Among 12 crystals that contain tin, we look for a minimum direct gap of 0.649 eV within 0.100 eV, running r2SCAN calculations in VASP for one candidate at a time.

The candidates and their mean nearest-neighbour distances, known from earlier calculations, appear in the table.

```
candidate          mean nearest-neighbour distance (Å)
HfGeSn2O8 (Pmmm)                                  2.00
Si2GeSn (P-4m2)                                   2.47
Ba3SnO4 (Amm2)                                    2.43
Sn2O3 (P2_1/c)                                    2.08
Rb2SnAs2 (Ibam)                                   3.01
Sn3N4 (P31c)                                      2.03
SnSiO4 (Pnc2)                                     1.78
La2TiSnO6 (R-3)                                   2.10
SnPb2Se3 (I4/mmm)                                 3.03
HfSn3O8 (Pmmm)                                    2.07
Si5Ge5Sn2 (Cm)                                    2.44
Si6GeSn (Amm2)                                    2.39
```

For crystals that contain tin, earlier results show that the minimum direct gap mostly falls as the mean nearest-neighbour distance rises, with a larger mean nearest-neighbour distance giving a smaller minimum direct gap. This steers the search. The first candidate is Si2GeSn, and its minimum direct gap comes out at 0.477 eV. The last value lies below the target, so the next candidate needs a smaller mean nearest-neighbour distance. We choose Si6GeSn (2.39 Å), which gives 0.621 eV. This crystal meets the criterion, and the search closes.